**Locating a crystal with a chosen shear modulus among crystals of two elements**

The question is which of 17 crystals of two elements has a shear modulus of 108.2 GPa, within 5.0 GPa. We calculate the shear modulus for one candidate at a time, with rigid-ion Morse in LAMMPS.

For each candidate, the volume per atom is known from previous calculations, as listed here.

| candidate | structure | volume per atom (Å³) |
|---|---|---|
| MgO | zinc blende | 12.1 |
| TiO2 | Pa-3 | 9.9 |
| GeO2 | C2/m | 9.9 |
| BaO | NiAs type | 20.9 |
| NiO | R-3m | 9.2 |
| ZnO | P4_2/mnm | 12.1 |
| ZrO2 | fluorite | 11.0 |
| ZnO | P6_3mc | 11.7 |
| ZrO2 | rutile | 12.8 |
| TiO2 | P4_2/mnm | 10.5 |
| TiO2 | Fd-3m | 23.3 |
| SrO | zinc blende | 23.2 |
| NiO | rock salt | 9.2 |
| ZnO | rock salt | 9.1 |
| SnO2 | I4_1/amd | 13.2 |
| ZrO2 | Pca2_1 | 11.4 |
| Al2O3 | R-3c | 8.3 |

For crystals of two elements, earlier results indicate that the shear modulus is mostly lower when the volume per atom is larger. The next candidate is chosen with this in mind.

The first calculation, for TiO2 (Fd-3m), gives 25.0 GPa.

The result is below the target. We therefore choose a candidate with a smaller volume per atom, namely SnO2 (13.2 Å³), and obtain 67.0 GPa.

Too low. The next candidate should have a smaller volume per atom, so we take NiO (R-3m), whose volume per atom is 9.2 Å³. Result: 115.9 GPa.

We are above the target and go to a larger volume per atom: the calculation for GeO2, with a volume per atom of 9.9 Å³, yields 112.0 GPa.

That meets the target of 108.2 GPa, so the search stops with this crystal.